## Searching crystals that contain aluminium for a given band gap

We seek, among 12 crystals that contain aluminium, a crystal whose band gap is 4.1 eV, to within 0.1 eV. Candidates are calculated one after another with PBE in VASP 6.6.1.

The following table gives the known mean atomic mass of each candidate.

```
candidate   structure  mean atomic mass (u)
Al5SbAs2P2        R3m                 46.85
Al3NiPt          P3m1                 66.94
Al2InF9        P4/mmm                 28.31
AlGa4N5          Imm2                 37.59
MnAlPtSn        F-43m                 98.93
NbAl5CuW       P4/mmm                 59.40
AlGaInP3         Imm2                 50.74
LuScAlGaO6         Cm                 41.26
ZrAl2Ge          Pmm2                 54.45
Al6Cd4SO12      I-43m                 36.33
AlGaIn2Sb4         Cm                101.67
Al4As3N         I-42m                 43.34
```

Among crystals that contain aluminium, a higher mean atomic mass has in earlier results mostly gone together with a smaller band gap. The search draws on this tendency.

The search starts with NbAl5CuW. The result is 0.0 eV.

Since the value is too low, the next candidate should have a lower mean atomic mass. For Al2InF9 (28.31 u), the result is 4.1 eV.

This value is close enough to the target of 4.1 eV. The search among the crystals ends here.